Finding a target volume per atom among crystals that contain phosphorus

Calculations with LDA in SIESTA 5.4.2 are used to identify which of 13 crystals that contain phosphorus reaches a volume per atom of 26.1 Å³, within 0.5 Å³, by taking the candidates one at a time. The following table gives the known mean atomic mass of each candidate.

| candidate | mean atomic mass (u) |
|---|---|
| Ti2Tl2AsPSe10 (Cm) | 87.51 |
| In4Sb2AsP (P3m1) | 101.09 |
| AlInAsP (Pm) | 61.92 |
| Ga4PN3 (P-43m) | 43.99 |
| CaMg2PN (P4/mmm) | 26.73 |
| Ga6As4PN (Cm) | 63.58 |
| Ba2TaPO6 (P4/mmm) | 58.26 |
| Cu2AgPSe4 (I-42m) | 72.73 |
| YSc3In2P6 (C2/m) | 53.27 |
| Ga4As3P (P-43m) | 66.83 |
| B2PN (P-4m2) | 16.65 |
| VInP2Br2 (P-6m2) | 64.59 |
| WPF (P-6m2) | 77.94 |

Among crystals that contain phosphorus, a higher mean atomic mass has mostly gone together with a larger volume per atom in earlier results, and the search uses this to decide which candidate to try.

For the first candidate, Ba2TaPO6, the volume per atom is found to be 13.1 Å³.

Since the value lies below the target, we turn to a crystal with a higher mean atomic mass, namely In4Sb2AsP with 101.09 u, and obtain 30.1 Å³.

If the last two results are joined by a straight line, the target falls at a mean atomic mass of about 91.01 u. The nearest candidate still available is Ti2Tl2AsPSe10, at 87.51 u, with a result of 26.2 Å³.

This is within the tolerance around the target of 26.1 Å³, so the crystal sought has been found.